## Finding a crystal with a given lattice parameter b among crystals of space group Pm

The task is to find, among 13 crystals of space group Pm, a crystal whose lattice parameter b is 3.127 Å. A deviation of 0.060 Å is allowed. The calculations use PBEsol+D3(BJ) in SIESTA, one crystal after another.

The table lists the known mean atomic mass of each candidate.

```
candidate	mean atomic mass (u)
Ga2In2TeSe3	92
Si3Sn3N8	39
Si2GeSnO8	31
Si5SnN8	27
Ga4Sb2AsP	79
In4Sb2AsP	101
GaIn3N4	59
MgCd5Te6	113
Zn4SeS3	55
Sb2As2Te5Se	111
Mg5CdTe6	83
SbAs3	87
SiSn5N8	52
```

Among crystals of space group Pm, a higher mean atomic mass mostly goes with a larger lattice parameter b. This is known from earlier results, and it guides our choice. For Ga4Sb2AsP, the first candidate, we get 4.115 Å. The result lies above the target. So we turn to Si5SnN8, which has a lower mean atomic mass of 27 u. Its value is 2.982 Å. A linear estimate from the last two results gives a mean atomic mass of about 34 u. Among the crystals left, Si2GeSnO8 is nearest, at 31 u. There we get 2.888 Å. The value for Si2GeSnO8 went away from the target. The mean atomic mass is clearly not the only factor. The search continues. We are too low. A crystal with a higher mean atomic mass should help. SiSn5N8 has 52 u and gives 3.337 Å. The last two results define a straight line. On it, the target falls at a mean atomic mass of about 42 u. Si3Sn3N8 comes closest, with 39 u, and gives 3.131 Å. This is the crystal sought. We found it after five runs.